The question was which pressure brings the volume per atom of PbBi5 (P-62m) to 29.178 Å³, give or take 0.100 Å³. I answered it with MACE-MPA-0 runs in MACE 0.3.16. The calculations can only be done at 0, 1.5, 3, 4.5 and 6 GPa, so those are the values to pick from.

First I tried 3 GPa. The result was 30.084 Å³. So far the value is too high. Since pressure lowers the volume per atom, the next setting should be 6 GPa. It gives 28.789 Å³. A straight line through the last two runs reaches the target at about 5.1 GPa. The nearest available setting is 4.5 GPa. It gave 29.403 Å³. The search ends without a match. The target of 29.178 Å³ lies between the results for 4.5 GPa and 6 GPa, which are neighbouring settings. Both miss the tolerance. 4.5 GPa comes closest, with 29.403 Å³. A line between the two points gives about 5.0 GPa.